# A target density for TaS2 (R3m): search over the share of Ta replaced by Nb

The share of Ta replaced by Nb is sought at which the density of TaS2 (R3m) reaches 5.5 g/cm³, within 0.1 g/cm³. This is answered by calculations with optPBE-vdW in VASP. Only the settings 0, 25, 50, 75 and 100 % are available for runs.

The search is started at 25 %. The result is 6.1 g/cm³. This is too high. From one run, the direction is not known. So a second run is made at 75 %. It gives 4.9 g/cm³. By a linear estimate, about 50 % is needed. This is rounded to 50 %. There, 5.5 g/cm³ is obtained. The result is close enough to 5.5 g/cm³, and the search is complete.